**InFeO3 (R3c): finding the biaxial strain in the (11-20) plane that gives the wanted band gap**

Our target is a band gap of 1.085 eV for InFeO3 (R3c), within 0.005 eV. We vary the biaxial strain in the (11-20) plane and calculate each setting with r2SCAN in VASP 6.6.1. We restrict the search to -1, 0, +1 and +2 %, since the setup allows runs at these settings only.

The first run, at +2 %, gives 1.100 eV. At the outermost setting the first run gives a value that is too high. The remaining candidates all lie on one side, and the next run, with 0 %, gives 1.073 eV. Drawing a straight line through the last two results, we expect the target at about +0.9 %. The closest setting we can use is +1 %, which gives 1.086 eV. This lies within the tolerance, and the search closes after three runs.